To identify which of 11 crystals that contain indium has a volume per atom of 29.38 Å³ within 0.70 Å³, we compute the volume per atom of individual candidates sequentially with PBEsol in Quantum ESPRESSO. The following table gives the known mean atomic mass for all candidates.

| candidate | mean atomic mass (u) |
|---|---|
| In5BN6 (P3m1) | 56 |
| Ga4InSb5 (I-4m2) | 100 |
| NbInSiGeO8 (I-4m2) | 36 |
| AlIn2Sb2P (Imm2) | 89 |
| Sc3Zn2InO8 (R-3m) | 36 |
| InB3Sb4 (P-43m) | 79 |
| GaIn3AsP3 (Amm2) | 73 |
| AlGa2InP4 (Amm2) | 51 |
| Y3InAg2 (P-3m1) | 100 |
| InF (CsCl type) | 67 |
| Y3InN4 (R-3m) | 55 |

For crystals that contain indium, prior data suggest that the mean atomic mass and the volume per atom rise together: a higher mean atomic mass mostly coincides with a larger volume per atom. This relation is used to guide the search. The first candidate is InB3Sb4, with a calculated volume per atom of 21.60 Å³. This result is too low, so a crystal with a higher mean atomic mass is chosen next: Ga4InSb5, with a mean atomic mass of 100 u. It gives 29.72 Å³. This identifies the crystal sought, and no further candidates need to be examined.